# Search over share of Si replaced by Sn for a target density in Si3Ge3N8 (Pm)

Using UPET 0.3.1 with PET-OMAD-S, we look for the share of Si replaced by Sn at which the density of Si3Ge3N8 (Pm) comes to 5.71 g/cm³, to within 0.07 g/cm³. Runs are possible only at 0, 33.3, 66.7 and 100 %.

At 0 %, the first run gives 4.31 g/cm³. Starting from an extreme setting gave a value that was too low. That leaves settings on one side only, and 33.3 % comes next, with a result of 4.91 g/cm³. From the last two results, a straight line suggests roughly 78 %. The nearest choice is 66.7 %, which gives 5.29 g/cm³. Not yet far enough. At 100 %, further along, the value is 5.66 g/cm³. This falls within the tolerance, so the search for 5.71 g/cm³ ends with four runs.